To find a crystal with a volume per atom of 7.64 Å³ (within 0.20 Å³) among 11 crystals of space group R-3c, I ran LDA calculations in Quantum ESPRESSO, one candidate after another. The table below lists each candidate together with its mean atomic mass, known beforehand.

```
candidate	mean atomic mass (u)
LiBiO3	52.8
Ba3W2O9	66.0
In2O3	55.5
LiTaO3	47.2
Ga2O3	37.5
CaCO3	20.0
NaPO3	20.4
Sr3W2O9	55.3
AlBO3	17.2
LaAlO3	42.8
W2Pb3O9	80.9
```

Within crystals of space group R-3c, earlier results point to a larger volume per atom for those with a higher mean atomic mass in most cases, so I used that as a guide. Sr3W2O9 was calculated first and gave a volume per atom of 12.56 Å³. With the result too high, I turned to AlBO3, which has a lower mean atomic mass (17.2 u), and obtained 7.75 Å³. This crystal fits the target, so no further candidates needed checking.